For Al2PN (P3m1), the pressure was sought at which the volume per atom equals 13.98 Å³ to within 0.10 Å³, using ABINIT 10.8.3 with PBEsol. The runs are restricted to the settings 0, 5, 10, 15 and 20 GPa.

An initial calculation at 15 GPa resulted in 13.52 Å³. It is known that pressure lowers the volume per atom. Because the current value is too low, 5 GPa was chosen next, and it yielded 14.44 Å³. From a straight line through the last two points, the target is expected at approximately 10.0 GPa, so the nearest available setting, 10 GPa, was used next, giving 13.95 Å³. This lies within the tolerance, and the search was completed.